ZrI4 (P2/c): finding the strain along [100] under uniaxial stress that gives the wanted volume per atom

For ZrI4 (P2/c), which strain along [100] under uniaxial stress gives a volume per atom of 37.991 Å³? A result within 0.040 Å³ counts. We find out with LDA in CP2K. Keep the available settings in mind. They are -2.4, -1.2, 0, +1.2 and +2.4 %, and nothing in between.

First run: at 0 %, we get 38.132 Å³. With the value too high, we look to what we know: stretching a crystal usually gives it more volume. This points to -1.2 %, which gives 37.964 Å³. The search ends here, after two runs, since this result meets the target within the tolerance.